## Setting the biaxial strain in the (001) plane to match a wanted mean nearest-neighbour distance for ZrTi2Pb3O9 (Pmm2)

The question here is at which biaxial strain in the (001) plane the mean nearest-neighbour distance of ZrTi2Pb3O9 (Pmm2) reaches 2.0296 Å, within 0.0009 Å. We answer it with r2SCAN calculations in VASP. The settings available for a run are -1, 0, +1 and +2 %, and nothing in between.

Our first setting is 0 %, which gives 2.0235 Å.

The result so far is too low. Since stretching a crystal usually moves its atoms apart, the next run moves to +2 %, which gives 2.0361 Å.

A straight line through the last two runs reaches the target at about +1.0 %. The nearest available setting is +1 %, which gives 2.0301 Å.

The result falls within the tolerance, which completes the search.